**Searching crystals that contain oxygen for one with a wanted band gap**

Finding which of the 13 crystals that contain oxygen has a band gap of 4.12 eV, within 0.20 eV, meant calculating the candidates one after the other, which I did with PBEsol in the unnamed plane-wave code.

The table below lists the formation energy of each candidate, taken from earlier calculations.

| candidate | formation energy (eV/atom) |
|---|---|
| LaLuFe2O6 (R32) | -2.400 |
| WO2 (Pnma) | -1.792 |
| MgHfO3 (R3c) | -3.209 |
| Cu8Se3O (F-43m) | 0.151 |
| MgZnGeSnO6 (R3) | -1.898 |
| Sr2ScNbO6 (C2/c) | -3.222 |
| Sr2TaGaO6 (I4/m) | -2.861 |
| MgHfTa2O8 (P2) | -3.081 |
| AlFeBi2O6 (P4/mmm) | -1.607 |
| Ba3Sc2O6 (I4/mmm) | -3.144 |
| BiVO4 (Cmmm) | -1.686 |
| SiGeO4 (C2/m) | -2.161 |
| Ti3VO8 (Immm) | -2.920 |

In earlier results for crystals that contain oxygen, the ones with a higher formation energy mostly have a smaller band gap, so I picked candidates with that in mind.

I started with MgZnGeSnO6, whose band gap came out at 2.35 eV. Since the result was below the target, I moved to Sr2TaGaO6, with a lower formation energy of -2.861 eV/atom, and got 4.15 eV. That makes this crystal the one being looked for, and the search stops here.